**On the share of In replaced by Ag required for a given refractive index at 193 nm of GaInS2 (I4/mcm)**

For GaInS2 (I4/mcm), the share of In replaced by Ag is sought at which the refractive index at 193 nm equals 1.796 within a tolerance of 0.020. The calculations are done with PBEsol in VASP. Runs are possible at 0, 25, 50, 75 and 100 %, and at no intermediate or other setting.

At 50 %, the first calculation yields 1.909. The value is too high, and with only one run the direction is undetermined. The second run, at 100 %, gives 2.178. The straight line through the two most recent results meets the target at roughly 29 %. At 25 %, the nearest setting available, the result is 1.853. The change was in the right direction but too small. Moving further, to 0 %, gives 1.790. This is within the tolerance, and the search ends here. By interpolation between the runs, a value of exactly 1.796 corresponds to about 2.4 %.